**Finding the pressure that gives Mo4Se7S (Cm) a target change in volume per atom**

For Mo4Se7S (Cm), we look for the pressure giving a change in volume per atom of -3.973 %, accepting results within 0.200 %. The calculations use r2SCAN+rVV10 in VASP 6.6.1. Calculations can be carried out only at 1, 2, 3 and 4 GPa, so any answer is restricted to these settings.

The first run, at 4 GPa, gives -6.810 %.

With the first run at the limit of the range giving too low a value, the remaining settings all lie on one side of it. Of these, 2 GPa is taken next. The result is -4.015 %.

With this value inside the tolerance, the workflow finishes.